The aim is a band gap of 0.42 eV for Se (P3_121), within 0.04 eV, by changing the share of Se replaced by Te. Each setting was calculated with r2SCAN+D3(BJ), using VASP 6.6.1. Since the calculations can only be done at 0, 33.3, 66.7, 83.3 and 100 %, the question really comes down to which of these settings gets closest.

A first run at 33.3 % gives 0.81 eV. That lies above the target, and from one run there is no way to know the right direction. So I checked 0 %, and it gives 1.11 eV.

If the value changed linearly, the target would be reached near 77 %. So the next run is at 83.3 %, the nearest setting available, giving 0.42 eV. This is close enough to the target of 0.42 eV, and the search ends after three runs.